### The biaxial strain in the (001) plane required for a chosen in-plane stress in Si7Sn (P-43m)

The task is to find the biaxial strain in the (001) plane that puts the in-plane stress of Si7Sn (P-43m) at 1.473 GPa, with a tolerance of 0.100 GPa. We calculate with optB88-vdW, using CP2K 2026.2. The available settings are -1, -0.5, +0.5 and +1 %. There are no runs at any other setting.

At -0.5 %, the result is -0.749 GPa.

Current value: too low. The physics says that more stretching needs more tensile stress, so the next setting is +1 %, and it yields 1.433 GPa.

That is within the tolerance, so the search stops here.